**Finding the biaxial strain in the (001) plane that gives CeO2 (fluorite) a chosen band gap**

I tried to determine the biaxial strain in the (001) plane at which CeO2 (fluorite) reaches a band gap of 2.10 eV, allowing a deviation of 0.01 eV. All runs were done with r2SCAN in VASP. I could only run the calculations at -1.5, -0.75, 0, +0.75 and +1.5 %.

I started at 0 % and got 2.16 eV. The value was above the target, but with only one run I did not know in which direction to change the setting. I therefore tried −1.5 % next and got 2.21 eV. I drew a straight line through my last two results, which crosses the target near +1.80 %. The nearest setting available was +1.5 %, giving 2.04 eV. From a linear estimate based on the last two runs, the target should be at about +0.44 %. I ran the closest available setting, +0.75 %, and got 2.10 eV. Because this result is within the tolerance of the target, I did not need any further runs.

For reference, the table gives each of these runs in the sequence I ran them.

| strain (%) | band gap (eV) |
|---|---|
| 0 | 2.16 |
| −1.5 | 2.21 |
| 1.5 | 2.04 |
| 0.75 | 2.10 |